We search 11 crystals that contain scandium for an effective hole mass of 0.43 mₑ, allowing 0.05 mₑ. The effective hole mass of each candidate is computed separately with TPSS in VASP. Before these calculations, all structures were relaxed with a different method, PBE.

For each candidate, the band gap is known from earlier calculations and is shown below.

\begin{tabular}{lrr}
\hline
candidate & structure & band gap (eV) \\
\hline
YScAl2N4 & Cmmm & 0.85 \\
ScAl2InN4 & Aem2 & 2.19 \\
ScAl3O6 & P-3m1 & 4.20 \\
ScTaPb2S6 & C2/m & 0.68 \\
Sc2ZrHfO7 & Cmc2\_1 & 3.12 \\
Sc2InN3 & P-3m1 & 1.08 \\
ScAl2GaO6 & R3 & 4.54 \\
ScGaIn2O6 & R3 & 2.33 \\
ScNb2AlPb4O12 & Amm2 & 2.37 \\
ScAlN2 & R-3m & 0.80 \\
ScAlGa2N4 & P4mm & 0.94 \\
\hline
\end{tabular}

Earlier results for crystals that contain scandium show that those with a larger band gap mostly have a larger effective hole mass. This guides the choice of candidates.

1. We begin with Sc2ZrHfO7, which gives 1.49 mₑ.
2. Too high. The next choice is ScAlN2, whose band gap of 0.80 eV is smaller, and its result is 0.47 mₑ.

This is within the tolerance, so this crystal is the one sought.